Which biaxial strain in the (001) plane yields a mean nearest-neighbour distance of 1.8079 Å (within 0.0010 Å) for Si3N4 (Fd-3m)? We answer with PBE calculations in VASP 6.6.1. The set of possible settings consists of -1, -0.5, 0, +0.5 and +1 % and nothing in between.

We begin with -0.5 %. The result is 1.8110 Å.
We know that stretching a crystal usually moves its atoms apart. With the current value too high, this points to -1 %, which yields 1.8058 Å.
Neither -1 % nor -0.5 % gives a result within the tolerance, although the target 1.8079 Å lies between them and no setting exists in between. The best available choice is -1 %, with 1.8058 Å. A linear estimate puts the target near -0.80 %.